We want the lattice parameter c of Hf2TiO6 (I4/mmm) to come to 14.706 Å, give or take 0.010 Å, by changing the pressure. Each run is a calculation with MACE-MPA-0 in MACE. Only the following settings are available for runs: 0, 4, 8 and 16 GPa.

A first calculation at 4 GPa yields 14.910 Å. The value so far is too high. Since pressure usually shortens the lattice parameters, the next setting should be 16 GPa. The run at 16 GPa gives 14.709 Å. The value falls within the tolerance, so no further runs are needed. In all, the search took two runs.